Find, among 10 crystals of the WC type, one with a Young's modulus of 87.39 GPa within 9.00 GPa. Each candidate is calculated in turn with SevenNet-l3i5 in SevenNet.

From earlier calculations, the candidates have the following values of volume per atom.

| candidate | volume per atom (Å³) |
|---|---|
| CoCu | 11.43 |
| TiN | 9.91 |
| AlP | 16.65 |
| CoAg | 14.59 |
| InP | 22.19 |
| LiPd | 14.24 |
| NbP | 16.07 |
| CoPt | 13.71 |
| MoN | 10.29 |
| CuRh | 13.30 |

Earlier results for crystals of the WC type show volume per atom and Young's modulus mostly moving in opposite directions: a larger volume per atom, a lower Young's modulus. The next candidate is chosen accordingly. Calculating MoN first yields a Young's modulus of 288.01 GPa. To bring the value down, we choose a larger volume per atom. AlP has 16.65 Å³ and gives 93.12 GPa. AlP gives 93.12 GPa, close enough to 87.39 GPa. Two runs were needed.